### Search among crystals of space group Pnma for a given minimum direct gap

Of 9 crystals of space group Pnma, one is sought whose minimum direct gap comes to 8.815 eV, within 0.300 eV. Each candidate is calculated in turn with PBE0@PBE in GPAW 26.7.0. The crystal structures were relaxed with PBEsol beforehand.

The mean atomic mass of the candidates, known in advance, is listed below.

```
candidate,mean atomic mass (u)
BaZrS3,65
Cs2Te,131
SrSnS3,61
BaHfTe3,140
AlHO2,15
Sr2Sn,98
LaLuO3,72
PbF2,82
KClO3,25
```

The search is guided by a trend seen in earlier results for crystals of space group Pnma: where the mean atomic mass is higher, the minimum direct gap is mostly smaller.

1. For the first candidate, BaZrS3, the minimum direct gap comes out as 2.666 eV.
2. This is too low, so the next candidate has a lower mean atomic mass: AlHO2, at 15 u. It gives 8.626 eV.

Its result meets the target of 8.815 eV within the tolerance, and the search among the crystals ends.